### Matching the volume per atom of LuH2 (fluorite) to a target value through the biaxial strain in the (111) plane

Calculations with PBE in CP2K 2026.2 are used to find the biaxial strain in the (111) plane at which LuH2 (fluorite) has a volume per atom of 10.40 Å³, to within 0.02 Å³. No settings other than -1, -0.5, 0, +0.5 and +1 % were considered in the runs.

At +1 %, the first run yields 10.66 Å³. So far the value is too high. +0.5 % is tried next, since stretching a crystal usually gives it more volume. It gives 10.58 Å³. A straight line through the last two runs reaches the target at about −0.62 %. The nearest available setting, −0.5 %, gives 10.41 Å³. The target is thus met within the tolerance after three runs.